A crystal with a band gap of 1.492 eV, within 0.200 eV, was sought among 16 crystals that contain rubidium. The band gap was calculated for one candidate after another with HSE06@PBE in GPAW. The calculations were done on structures that had previously been relaxed with r2SCAN.

For each candidate, the mean atomic mass, which was known beforehand, is given in the following table.

```
candidate	structure	mean atomic mass (u)
Rb3NaH4	Fmm2	35.43
RbSn2Sb3O12	R-3	48.90
Rb2SnBr6	Fm-3m	85.45
RbIn2AgBr8	P-1	88.52
Rb2SnPbF6	P4/mmm	61.08
Rb2B2SeS5	P2_1	43.18
RbK2BiCl6	Fm-3m	58.53
RbKSnI6	Pc	111.63
RbTlCl3	Fm-3m	79.24
Rb5NaSe3	P-62m	76.36
RbAlSiO4	P6_3	29.22
CsRbO2	Imm2	62.59
RbBS3	P2_1/c	38.49
Rb2TeCl6	Fm-3m	56.80
CsRb2KZr2F12	P3m1	41.85
RbCdBr3	P6_3mc	87.52
```

Among crystals that contain rubidium, earlier results indicate that the band gap is mostly smaller where the mean atomic mass is higher. This served as a guide in the search.

The first candidate taken was RbK2BiCl6, and its band gap came out as 4.710 eV. The result exceeded the target, and RbIn2AgBr8, whose mean atomic mass was 88.52 u, was chosen for its higher mean atomic mass. It gave 1.957 eV. Too high a result was obtained, and the next candidate, RbKSnI6, was picked for its higher mean atomic mass of 111.63 u. Its result is 1.506 eV. This agrees with the target of 1.492 eV within the tolerance, and the search was concluded with this crystal. In total, three runs were made.